The ionisation energy of 12 films that contain selenium is not yet known. One with 9.153 eV, within 0.080 eV, is wanted. They are calculated one at a time with HSE06@PBE in GPAW. The geometries come from an earlier relaxation with r2SCAN.

Earlier calculations provide the band gap of every candidate. The table shows them.

```
candidate,crystal structure,film,band gap (eV)
KHgSe(001),C2/m,7.2 Å,1.50
CdSeO4(100),Pmn2_1,6.6 Å,4.14
Cd5Se2S3(010),Cm,6.3 Å,2.47
MgPbTeSe(11-20),R3m,4.3 Å,2.57
ZrSe2(100),Pca2_1,10.0 Å,1.74
Cd3TeSe2(10-10),P6_3mc,7.6 Å,1.76
Pb2SeS(11-20),R-3m,8.6 Å,1.80
ZrSeO(100),P4/nmm,7.3 Å,2.20
Cd3Se2S(010),Cmc2_1,7.4 Å,2.23
Mg4Se3S(11-20),P-6m2,11.1 Å,3.09
CdSe(11-20),wurtzite,4.3 Å,2.95
BiSeI(010),Pnma,4.2 Å,2.85
```

For films that contain selenium, earlier results link band gap and ionisation energy. A larger band gap usually comes with a higher ionisation energy. The next candidate is chosen on this basis. The first candidate is Cd5Se2S3(010). Its ionisation energy comes out at 6.382 eV. The result is below the target, so a crystal with a larger band gap comes next. This is CdSeO4(100), with 4.14 eV. Its result is 9.130 eV. This crystal meets the target of 9.153 eV. The search stops here.